Searching crystals that contain molybdenum for a target volume per atom

We search 14 crystals that contain molybdenum for a volume per atom of 12.3 Å³ within 0.4 Å³, running PBE in VASP for one candidate after another.

The candidates and their known mean atomic masses are listed here.

\begin{tabular}{lr}
\hline
candidate & mean atomic mass (u) \\
\hline
TiMo3N4 (P-6m2) & 49.0 \\
Ta2Mo (Fmmm) & 152.6 \\
Ni2Mo (I4/mmm) & 71.1 \\
CrMo2C2 (P4/mbm) & 53.6 \\
MoC (WC type) & 54.0 \\
Rh6WMo (P-6m2) & 112.2 \\
VMoAs2 (P-6m2) & 74.2 \\
WMoN2 (Cm) & 77.0 \\
CrMoC2 (P-3m1) & 43.0 \\
MoSn2 (P6\_222) & 111.1 \\
WMoO4 (Cmmm) & 57.3 \\
NiAgMo2 (Pmm2) & 89.6 \\
TiMoSi2Ge2 (C2) & 57.5 \\
Sm9FeMo4 (P6\_3/mmc) & 128.1 \\
\hline
\end{tabular}

For crystals that contain molybdenum, earlier results link a higher mean atomic mass to a larger volume per atom in most cases. This trend guides which candidate is tried next.

First, TiMo3N4 is calculated, giving a volume per atom of 10.0 Å³.

Since the value is too low, we choose Ni2Mo, whose mean atomic mass is higher at 71.1 u. The result is 12.5 Å³.

This is the crystal the search was looking for.